The goal is an effective electron mass of 0.33 mₑ, within 0.01 mₑ, found among 11 crystals of space group I-4. The effective electron mass of each candidate is calculated in turn with optB88-vdW in SIESTA. From earlier calculations, we already know the band gap of every candidate. The table lists them.

| candidate | band gap (eV) |
|---|---|
| Mg2SiGeN4 | 3.3 |
| Ca2SiGeN4 | 3.6 |
| Sr2SiGeN4 | 3.3 |
| Zn2GaPN4 | 2.5 |
| CaMgInAgSe4 | 1.2 |
| Li2ZnSnSe4 | 1.3 |
| AlAg2BS4 | 2.1 |
| Zn2InPN4 | 1.4 |
| Zn2AlPN4 | 3.1 |
| ScZn2PN4 | 2.4 |
| Cd2SiGeN4 | 1.2 |

In earlier results for crystals of space group I-4, the effective electron mass was mostly larger where the band gap was larger. This helps decide which candidate to try.

The search opens with CaMgInAgSe4, whose effective electron mass is 0.17 mₑ.

The result is too low. We move to Zn2GaPN4, whose band gap is larger at 2.5 eV, and get 0.28 mₑ.

Drawing a straight line through the last two results, the target should lie near a band gap of 3.1 eV. The closest remaining candidate is Zn2AlPN4 (3.1 eV), which gave 0.32 mₑ.

This is the crystal we were looking for, so the search stops here.